Search for the shear strain between [0001] and [1-100] that brings the mean nearest-neighbour distance of Ta3NbNi8 (P3m1) to 2.462 Å, within 0.001 Å. The values are calculated with PET-MAD-S 1.6 in UPET 0.3.1. Runs can be made only at 0, +1.5, +3 and +4.5 %. Settings in between cannot be run.

At 0 %, the first run gives 2.484 Å. A value that is too high at an end setting leaves one direction open. The search takes that direction. +1.5 % gives 2.476 Å. From the last two runs, a straight line puts the target at about +4.1 %. At +4.5 % the value is 2.462 Å. This lies within the tolerance. The search ends.